At what biaxial strain in the (0001) plane does the minimum direct gap of Si3Ge (P3m1) come to 0.96 eV, to within 0.03 eV? I looked for it with GLLB-SC, run in GPAW. The crystal structures had been relaxed beforehand with PBE, a different method from the one used here. The runs are limited to -2.4, -1.2, 0, +1.2 and +2.4 %.

The first run, at +1.2 %, gives 0.68 eV. This is too low. I needed a second point to see the direction. At 0 % I get 0.85 eV.

From the last two runs, a linear estimate gives about −0.8 %. The closest available choice is −1.2 %. The result there is 1.02 eV. The search ends without a match. The results for −1.2 % and 0 % bracket 0.96 eV, and there is no setting between these two. Still, neither is close enough. I would report −1.2 %, which gives 1.02 eV and is the closer of the two. A linear estimate puts the crossing at about −0.8 %.